Search over 10 crystals that contain tellurium for an effective hole mass of 0.125 mₑ, within 0.008 mₑ. Method: GLLB-SC. Program: GPAW 26.7.0. One candidate per run. Structures were relaxed with PBEsol before these calculations. From earlier calculations, the candidates have the following values of minimum direct gap.

```
candidate           minimum direct gap (eV)
Mg2Zn2Te3Se (Pm)                       1.64
Mg2Cd2Te3Se (Fmm2)                     2.65
ZnCdHgTe3 (Imm2)                       0.78
Mg3Te2Se (I-4m2)                       4.23
InTlTe2 (I4/mcm)                       0.98
Zn3CdTe4 (P-43m)                       1.80
BaBeTe2 (R-3m)                         2.04
AlInCdTe4 (I-4)                        2.09
ZnTe (P6_3mc)                          2.12
Zn3CdHgTe5 (Cm)                        1.21
```

The choice follows a trend seen in earlier results for crystals that contain tellurium. There, a larger minimum direct gap mostly means a larger effective hole mass.

The first candidate is Mg3Te2Se. Its effective hole mass is 0.565 mₑ. That is too high. So the next candidate has a smaller minimum direct gap: ZnCdHgTe3, with 0.78 eV. It gives 0.122 mₑ. This crystal meets the target. Done.